We calculate the ionisation energy of 10 films with (110) faces one by one with SCAN in VASP until one reaches 5.063 eV within 0.070 eV. All structures have already been relaxed with r2SCAN, and we use them as they are.

Earlier calculations provide the band gap of each candidate, listed below.

<table>
<tr><th>candidate</th><th>crystal structure</th><th>film</th><th>band gap (eV)</th></tr>
<tr><td>SiC(110)</td><td>zinc blende</td><td>6.2 Å, H-capped</td><td>2.85</td></tr>
<tr><td>Mg2C(110)</td><td>antifluorite</td><td>7.7 Å</td><td>0.46</td></tr>
<tr><td>Si2N2O(110)</td><td>Cmc2_1</td><td>18.9 Å</td><td>4.27</td></tr>
<tr><td>ZnO(110)</td><td>rock salt</td><td>15.1 Å</td><td>0.50</td></tr>
<tr><td>TlI(110)</td><td>CsCl type</td><td>14.9 Å</td><td>2.06</td></tr>
<tr><td>SrCl2(110)</td><td>fluorite</td><td>17.1 Å</td><td>5.31</td></tr>
<tr><td>Si3Ge(110)</td><td>Pmma</td><td>4.1 Å, H-capped</td><td>2.91</td></tr>
<tr><td>HgSe(110)</td><td>zinc blende</td><td>13.0 Å</td><td>0.40</td></tr>
<tr><td>SiGeO4(110)</td><td>C222_1</td><td>15.0 Å</td><td>4.95</td></tr>
<tr><td>AlSb(110)</td><td>zinc blende</td><td>8.8 Å</td><td>1.00</td></tr>
</table>

For films with (110) faces, earlier results show that the ionisation energy mostly rises with the band gap, with a larger band gap giving a higher ionisation energy. This steers the search.

The search begins with Mg2C(110). Its ionisation energy is 4.019 eV. The result is too low, so we move to a crystal with a larger band gap: TlI(110), with 2.06 eV. It gives 5.783 eV. A linear estimate from the last two results suggests a band gap of roughly 1.41 eV. The closest remaining candidate is AlSb(110), with 1.00 eV, whose calculation yielded 5.087 eV. This crystal meets the criterion, and the search closes.